## A search through crystals with the half-Heusler structure that contain gold for a wanted elastic constant C12

The question in this part is which of 10 crystals with the half-Heusler structure that contain gold has an elastic constant C12 of 79.41 GPa, within 2.00 GPa, where the elastic constant C12 is calculated for one candidate at a time with PET-OMat-S in UPET 0.3.1.

From earlier calculations, the formation energy is available for every candidate, as shown in the following table.

\begin{tabular}{lr}
\hline
candidate & formation energy (eV/atom) \\
\hline
HfGaAu & -0.50 \\
GaAuSi & 0.07 \\
InAuBi & -0.09 \\
MnAuSi & 0.05 \\
TiGaAu & -0.41 \\
InCuAu & -0.02 \\
HfAlAu & -0.53 \\
AlGaAu & -0.33 \\
InAuSn & -0.19 \\
ScAuGe & -0.71 \\
\hline
\end{tabular}

Previous results for crystals with the half-Heusler structure that contain gold reveal a tendency for a higher formation energy to accompany a lower elastic constant C12, and the candidates were chosen with this in mind. Starting with ScAuGe, the elastic constant C12 comes out as 89.49 GPa. The value is above the target, so the search moves to a candidate with a higher formation energy. This is HfAlAu, whose formation energy is −0.53 eV/atom, and it gives 100.76 GPa. Contrary to the rule of thumb, the result for HfAlAu went away from the target, showing that the formation energy is not all that counts, and so the search carries on. Because the last result is too high, InAuSn was taken next, as its formation energy of −0.19 eV/atom is higher, and the calculation gives 40.80 GPa. A straight line through the last two results puts the target at a formation energy of about −0.41 eV/atom. Of the remaining candidates, TiGaAu comes closest with −0.41 eV/atom, and it gives 94.86 GPa. From a linear estimate based on the last two results, the target lies at a formation energy of about −0.35 eV/atom. I therefore chose AlGaAu, the nearest remaining candidate with −0.33 eV/atom, which gives 79.26 GPa. As this falls within the allowed deviation from 79.41 GPa, this crystal is the one that was sought, and the search stopped here.